# Picking a crystal with a set surface energy from films with (100) faces that contain copper

This brief searches 11 films with (100) faces that contain copper for one whose surface energy is 1.18 J/m², to within 0.07 J/m². Each candidate is calculated in turn with PBEsol, using VASP 6.6.1.

For each candidate, the mean nearest-neighbour distance is already available from earlier calculations.

| candidate | crystal structure | film | mean nearest-neighbour distance (Å) |
|---|---|---|---|
| Al5Cu(100) | Cmmm | 3.9 Å | 2.594 |
| CoCu(100) | P4/nmm | 7.1 Å | 2.381 |
| CuBiSeO(100) | P4/nmm | 3.9 Å | 2.223 |
| NiCuAgSn(100) | Pmn2_1 | 8.7 Å | 2.587 |
| NiCu2Ag(100) | I-4m2 | 7.4 Å | 2.506 |
| VCuTeO(100) | P4/nmm | 5.4 Å | 2.221 |
| ZrCuSiAs(100) | P4/nmm | 9.1 Å | 2.511 |
| ZrCuSn2(100) | P4/nmm | 6.2 Å | 2.779 |
| Hf2Cu(100) | I4/mmm | 7.8 Å | 2.744 |
| MgCu2O3(100) | Pmmn | 6.0 Å | 1.879 |
| Cu2As(100) | P4/nmm | 7.5 Å | 2.423 |

Earlier results for films with (100) faces that contain copper show that those with a larger mean nearest-neighbour distance mostly have a higher surface energy. This guides the choice of candidates.

1. The search begins with ZrCuSn2(100). Its surface energy is 1.44 J/m².
2. To bring the value down, the search moves to a smaller mean nearest-neighbour distance. With 2.594 Å, Al5Cu(100) is chosen, and it gives 1.19 J/m².

The result is close enough to 1.18 J/m², so this crystal is the one the search was looking for.